Among 10 crystals that contain phosphorus, we are looking for a Young's modulus of 108.5 GPa, within 10.0 GPa, calculating one candidate after another with r2SCAN in GPAW.

Here is the volume per atom of every candidate, as found in earlier calculations.

| candidate | structure | volume per atom (Å³) |
|---|---|---|
| Ga3SbP2 | I-4m2 | 23.1 |
| YP | rock salt | 22.9 |
| NaSnP | P6_3mc | 25.5 |
| BP | wurtzite | 11.7 |
| Al2AsP | P-6m2 | 17.1 |
| Be2SiGeAs2P2 | P1 | 18.3 |
| CdSnP2 | I-42d | 25.4 |
| ZnBeGeSnP4 | I-4 | 20.0 |
| BP | zinc blende | 11.7 |
| In2CdSnAs2P2 | Fmm2 | 26.9 |

Previous calculations on crystals that contain phosphorus show a pattern: where the volume per atom is larger, the Young's modulus is mostly lower. This steers our choice.

1. The search opens with Be2SiGeAs2P2. Its Young's modulus is 159.6 GPa.
2. Too high. Going to a larger volume per atom, we tried ZnBeGeSnP4 (20.0 Å³) and got 133.6 GPa.
3. The straight line through the last two results reaches the target at a volume per atom of about 21.6 Å³, so YP, with 22.9 Å³, is next. It comes out at 156.7 GPa.
4. The rule of thumb did not hold for YP, whose result is further from the target. Other factors besides the volume per atom play a part, so we keep going. To bring the value down to the target, we chose a crystal with a larger volume per atom, namely CdSnP2 at 25.4 Å³. The result is 82.2 GPa.
5. The result is below the target, so the next pick has a smaller volume per atom. That is Ga3SbP2, with 23.1 Å³, and it gives 115.9 GPa.

So this is the crystal we were looking for, and the search ends after five runs.